Target: a minimum direct gap of 0.77 eV, within 0.04 eV, among 10 crystals of space group Pm. Candidates are calculated one at a time with HSE06@PBE in GPAW. Before these calculations, all structures had been relaxed with r2SCAN+D3(BJ). Known mean atomic mass for all candidates:

| candidate | mean atomic mass (u) |
|---|---|
| In2SeS | 85.2 |
| In4Se3S | 91.0 |
| GaIn3Se4 | 91.3 |
| Ga3In5Se5S3 | 79.6 |
| ZrHfSn2S8 | 63.6 |
| GaIn3S4 | 67.8 |
| BiSbTe2Se | 133.0 |
| W2Mo2Se7S | 95.4 |
| Bi5Sb3Se12 | 117.9 |
| Bi3SbTe6 | 151.4 |

Guide for the choice: in earlier results on crystals of space group Pm, those with a higher mean atomic mass mostly had a smaller minimum direct gap. The search begins with ZrHfSn2S8, which gives 2.29 eV. A candidate with a higher mean atomic mass should bring the value down. The next one is BiSbTe2Se, whose mean atomic mass is 133.0 u, and it gives 0.46 eV. From a straight line through the last two points, the target corresponds to a mean atomic mass of about 121.2 u. Bi5Sb3Se12, at 117.9 u, comes nearest among those left and yields 1.47 eV. The search ended without a match. The results so far and the search rule place the wanted mean atomic mass between 117.9 u and 133.0 u. No untried candidate falls in that range. The closest result was for BiSbTe2Se, at 0.46 eV.